The question is at which strain along [001] under uniaxial stress the volume per atom of Cd2HgTe2S (Imm2) reaches 31.078 Å³, within 0.010 Å³. This can be answered with calculations using PBEsol in VASP 6.6.1. Only the following settings can be run: -1.6, -0.8, 0, +0.8 and +1.6 %.

A first run at 0 % comes out at 31.036 Å³.

The value so far is too low. Since stretching a crystal usually gives it more volume, the next setting to try is +1.6 %, which gives 31.133 Å³.

From a straight line through the two most recent results, the target should be at about +0.69 %. The run at +0.8 %, as close as possible to that, gives 31.084 Å³.

That counts as a match for the target, and the search is finished after three runs.

Here are all the runs described above, in the order they were made:

| strain (%) | volume per atom (Å³) |
|---|---|
| 0 | 31.036 |
| 1.6 | 31.133 |
| 0.8 | 31.084 |